The question was which of 11 crystals of two elements would give a density of 3.3 g/cm³, with a tolerance of 0.3 g/cm³. Candidates were calculated one after the other with PBE in the unnamed code. The following table lists the mean atomic mass, already known for each candidate.

```
candidate           mean atomic mass (u)
Si3Pb (P6_3/mmc)                   72.86
Pd3C (Cu3Au type)                  82.82
Cs3N (P6/mmm)                     103.18
BeS (wurtzite)                     20.54
SiPb (wurtzite)                   117.64
Ti2Ta (Immm)                       92.23
BeSe4 (P4/mmm)                     64.98
ZnBr3 (Cu3Au type)                 76.27
WGe (Pnma)                        128.24
TiH6 (Fm-3m)                        7.70
Zr3S2 (P4/mbm)                     67.56
```

Earlier results for crystals of two elements showed that those with a higher mean atomic mass mostly had a higher density, and this guided the choice of candidates. The search began with WGe. Its density was calculated as 13.0 g/cm³. With the result too high, we chose TiH6, whose mean atomic mass of 7.70 u was lower. Its calculation gave 2.3 g/cm³. The last two results, joined by a straight line, suggested a mean atomic mass of about 18.97 u. The next run was therefore for BeS, at 20.54 u, and gave 2.4 g/cm³. The result was below the target, and we moved to a higher mean atomic mass with Zr3S2 (67.56 u), which gave 6.3 g/cm³. Since the value was too high, the next candidate had a lower mean atomic mass. This was BeSe4, with a mean atomic mass of 64.98 u, and it gave 4.7 g/cm³. No crystal was found. The guiding rule, together with the values obtained so far, narrowed the expected mean atomic mass to the range from 20.54 u to 64.98 u, yet no candidate left untried lay within it. The nearest value came from BeS, which gave 2.4 g/cm³.